Which pressure brings the lattice parameter a of Nb (bcc) to a set value

The task is to find the pressure at which the lattice parameter a of Nb (bcc) reaches 3.254 Å, within 0.002 Å. We answer it with SCAN calculations in GPAW. Calculations are available only at 0, 2, 4 and 6 GPa, so the answer has to be chosen from among these settings.

At 0 GPa, the first run gives a value of 3.290 Å. The result up to now is too high. It is known that pressure usually shortens the lattice parameters, so the setting should be changed in that sense, and we therefore try 2 GPa, obtaining 3.278 Å. A linear estimate based on the last two runs gives about 6.0 GPa. The nearest possible setting, 6 GPa, yields 3.255 Å. With this result inside the tolerance, the search is finished.

Taken together, the runs described so far are these, listed in the order in which they were performed:

| pressure (GPa) | a (Å) |
|---|---|
| 0 | 3.290 |
| 2 | 3.278 |
| 6 | 3.255 |